Calculations with PET-OMAD-S+D3(BJ) in UPET serve to locate the strain along [110] under uniaxial stress at which BaSrHf2O6 (P4/mmm) reaches a volume per atom of 13.86 Å³, within 0.01 Å³. Runs are possible at -1, 0, +1 and +2 % only, so the answer has to be one of these settings.

Starting at 0 %, the calculation gives 13.79 Å³. It is known that stretching a crystal usually gives it more volume. With the current value too low, this points to +1 %, and the result there is 13.86 Å³. Here the target of 13.86 Å³ is met within the tolerance, after two runs in total.